The task is to find the pressure at which BeTe (zinc blende) has a heat capacity at 300 K of 20.01 J/(K·mol of atoms), within 0.04 J/(K·mol of atoms), using PBEsol in VASP. Calculations are available only at 0, 2, 4 and 6 GPa.

Starting at 2 GPa, the value is 20.31 J/(K·mol of atoms). The result lies above the target, and one run cannot tell which way to move. Trying 0 GPa gives 20.64 J/(K·mol of atoms). By a straight line through the last two points the target lies at about 3.8 GPa. The run at 4 GPa, nearest to it, gives 20.02 J/(K·mol of atoms). This is within the tolerance, so the search ends after three runs.